Screening crystals of space group Fmm2 that contain arsenic for a target volume per atom

The goal is a volume per atom of 27.1 Å³, to within 0.3 Å³, among 10 crystals of space group Fmm2 that contain arsenic. Candidates are calculated one after another with PBEsol in VASP. The mean atomic mass of each candidate is already known:

```
candidate      mean atomic mass (u)
Ga3InAs2N2                       63
AlGaAsP                          51
Ga2In2AsP3                       67
Ga2In2As3P                       78
Na3SbAs2Br2                      63
In8AsP7                          76
Ga2In2As3N                       76
Al2GaInSb2As2                    79
In8AsN7                          68
Al8SbAs4PN2                      44
```

Among crystals of space group Fmm2 that contain arsenic, a higher mean atomic mass has mostly gone with a larger volume per atom in earlier results, and the search uses this. The first candidate is Ga2In2As3N, with a volume per atom of 21.7 Å³. Since that is too low, Al2GaInSb2As2, with a higher mean atomic mass of 79 u, is next. Result: 27.1 Å³. This crystal matches the target value 27.1 Å³, so the search stops after two runs.